Tersoff calculations in LAMMPS locate the strain along [0001] under uniaxial stress that gives Si5Ge (P-3m1) a volume per atom of 20.303 Å³, within 0.020 Å³. The setup permits calculations at -2, -1, 0, +1 and +2 % and at no other settings.

We start at +1 % and obtain 20.558 Å³. The current result is too high, and stretching a crystal usually gives it more volume. The search therefore tries 0 % next and obtains 20.437 Å³. The linear estimate from the last two runs puts the target near -1.1 %. We run the closest setting, -1 %, and get 20.317 Å³. This is close enough to 20.303 Å³ to meet the tolerance, so no further runs follow.